At which biaxial strain in the (100) plane does the in-plane stress of SnO2 (rutile) reach 6.92 GPa, within 0.70 GPa? Answered by MACE-MPA-0 calculations in MACE. Settings other than -3, -1.5, +1.5 and +3 % cannot be run.

First run at −3 %: −7.68 GPa. The result so far is too low, and more stretching needs more tensile stress. +1.5 % is therefore next and gives 3.69 GPa. The last two points, joined by a straight line, give about +2.8 %. Closest available is +3 %, giving 7.20 GPa. This is within tolerance, and the search ends after three runs.